We calculate the effective hole mass of 13 crystals that contain phosphorus with PBE in VASP, one candidate at a time, until one comes within 0.070 mₑ of 0.639 mₑ. We started from structures that had been relaxed with PBEsol.

Here is the minimum direct gap for each candidate, as found in earlier calculations.

\begin{tabular}{lrr}
\hline
candidate & structure & minimum direct gap (eV) \\
\hline
AlGa7As5P3 & Cm & 0.974 \\
B6PN5 & P31m & 3.582 \\
InNi2PO6 & R3 & 1.167 \\
Al2Ga3Sb3P2 & Imm2 & 0.385 \\
GaAlP2 & P3m1 & 1.696 \\
Ca4SbPO & I4mm & 1.257 \\
BaCaMg4P4 & P2/m & 1.306 \\
AlIn2SbP2 & Imm2 & 0.360 \\
SrZnPF & P4/nmm & 0.889 \\
Sr3P2O8 & R-3m & 5.911 \\
Ga6PN5 & P31m & 1.365 \\
Al3GaIn2P6 & P-4m2 & 1.647 \\
GaBP2 & P3m1 & 1.027 \\
\hline
\end{tabular}

Among crystals that contain phosphorus, a larger minimum direct gap has mostly gone with a larger effective hole mass in earlier results, and the search uses this to choose candidates.

First up is AlGa7As5P3. The calculation gives an effective hole mass of 0.155 mₑ.

Since we fell short, the next choice is GaAlP2, with a larger minimum direct gap of 1.696 eV. Its result is 0.330 mₑ.

From the last two results, a linear estimate gives a minimum direct gap of about 2.971 eV. B6PN5, at 3.582 eV, is the closest remaining candidate, and the calculation gives 0.664 mₑ.

This is the crystal we were looking for, and the search ends here.